The aim was to find the biaxial strain in the (001) plane that brings the density of Sn4SeS3 (Cmmm) to 5.554 g/cm³, within 0.010 g/cm³. The calculations used LDA in CP2K. The accessible settings are restricted to 0, +0.75, +1.5 and +2.25 %.

The starting point was +0.75 %, which gave 5.635 g/cm³.

So far the result is too high. It is known that stretching a crystal usually lowers its density. The search therefore moves to +2.25 %. There the value is 5.529 g/cm³.

The target falls between the values at +0.75 % and +2.25 %. A run at the intermediate setting +1.5 % gave 5.582 g/cm³.

No available setting meets the tolerance. The results for +1.5 % and +2.25 %, two adjacent settings, lie on either side of 5.554 g/cm³. The better of these is +2.25 %, giving 5.529 g/cm³. Interpolating linearly between them, the target would be reached at about +1.90 %.